Aim: find the biaxial strain in the (0001) plane at which VMoSe2S2 (P-6m2) has a volume per atom of 18.16 Å³, within 0.04 Å³. Calculations with PBE+D3(BJ) in GPAW 26.7.0. Only the following settings are open for runs: -1.5, -0.75, 0, +0.75 and +1.5 %.

Run 1, at 0 %, gives 17.94 Å³. The value is too low. Stretching a crystal usually gives it more volume, so the search moves to +0.75 %, which gives 18.15 Å³. That meets the target 18.16 Å³ within tolerance. Search stopped after two runs.